# How to set the biaxial strain in the (0001) plane so that SiC (P6_3mc) reaches a chosen maximum zone-centre phonon frequency without LO shift

The question is at which biaxial strain in the (0001) plane the maximum zone-centre phonon frequency without LO shift of SiC (P6_3mc) reaches 922.16 cm⁻¹, within 3.00 cm⁻¹. I answered it with PBEsol calculations in VASP. Only the following settings are available for the runs: -4.5, -3, -1.5 and 0 %.

The first run, at 0 %, gives 905.57 cm⁻¹. Since the opening run sat at an extreme of the available settings and fell short, there is only one direction left to go. The next choice is therefore -3 %, which gives 939.98 cm⁻¹. Drawing a straight line through the last two points puts the target near -1.4 %. The closest setting I can use is -1.5 %, and it gives 921.68 cm⁻¹. That meets the target within the tolerance, and the search ends here.